The task is to find the biaxial strain in the (110) plane at which the volume per atom of AlSb (zinc blende) reaches 30.100 Å³, within 0.100 Å³. We answer it with PET-MAD-S 1.6 calculations in UPET. Calculations are available only at -3, -1.5, 0, +1.5 and +3 %, so the answer has to be chosen from among these settings.

A first calculation at 0 % yields 29.556 Å³. We know that stretching a crystal usually gives it more volume. With the value so far too low, this tells us to continue with +1.5 %, and that run yields 30.155 Å³. Since this lies within the tolerance of the target value, we stop here, having made two runs in total.